Target: electron affinity of 3.374 eV, within 0.080 eV, among 10 single layers that contain sulfur. Method PBE, program VASP 6.6.1, one candidate per run. Earlier calculations give the band gap of all candidates. They are collected in the following table.

| candidate | band gap (eV) |
|---|---|
| Sb4SeS5 | 0.6 |
| Bi2Sb2Se5S | 0.6 |
| NbInS4 | 0.2 |
| HfPtS4 | 0.9 |
| Hf2SnSeS5 | 0.8 |
| ZrMoS4 | 0.0 |
| FeAu2SiS4 | 0.3 |
| Mo3Se4S2 | 1.5 |
| Sn2Se3S | 0.8 |
| AlHS2 | 2.0 |

Previous results show that, for single layers that contain sulfur, the band gaps and electron affinities mostly move in opposite directions: a larger band gap goes with a smaller electron affinity. The choice was made accordingly. First run, Mo3Se4S2: electron affinity 3.961 eV. To bring the value down, AlHS2 is calculated (band gap 2.0 eV, larger): 3.418 eV. This crystal is the one sought, and the search ends here.